Sought: the biaxial strain in the (0001) plane that gives Sc2Ge2Se2S3 (P3m1) a minimum direct gap of 1.946 eV ± 0.004 eV. Method: PBEsol0. Program: the unnamed code. All structures had been relaxed with rVV10 before these calculations. Calculations are available only at -1, -0.5, 0, +0.5 and +1 %.

Run 1: +0.5 %, result 1.932 eV. Below target, direction unknown. A second run at −0.5 % gives 1.976 eV. A straight line through the last two results puts the target near +0.18 %. At 0 %, the nearest setting available, the value is 1.954 eV. No setting meets the tolerance. The neighbouring settings 0 % and +0.5 % bracket the target 1.946 eV, but neither result is close enough. The closest is 0 %, with 1.954 eV. Linear interpolation between the two results reaches the target at about +0.18 %.